Tuning the lattice parameter a of Pd (fcc) by share of Pd replaced by Cu

For Pd (fcc), we need the share of Pd replaced by Cu at which its lattice parameter a comes to 3.620 Å within 0.020 Å. We find it with PBE runs in Quantum ESPRESSO 7.5. Runs can only be done at 0, 25, 75 and 100 %.

We start at 75 % and obtain 3.716 Å.

Too high so far. To find the right direction, a second run at 0 % is made, giving 3.943 Å.

Since the value moved away, we try 100 % instead, which yields 3.625 Å.

Since this falls within the tolerance, no further run is needed.